Finding the strain along [0001] under uniaxial stress that sets the minimum direct gap of NiO2 (CdI2 type)

This search looks for the strain along [0001] under uniaxial stress at which the minimum direct gap of NiO2 (CdI2 type) comes to 1.81 eV, within 0.01 eV. Each run uses LAK in VASP. All structures come from an earlier relaxation with HSE06+D3. Only the values -3, -1.5, 0, +1.5 and +3 % can be sampled in the calculations.

At -1.5 %, the first run gives 1.77 eV.

This is too low. One run does not show which way to go, so a second run is made at 0 %. It gives 1.81 eV.

The result is within the tolerance, so the search stops. In total we made two runs.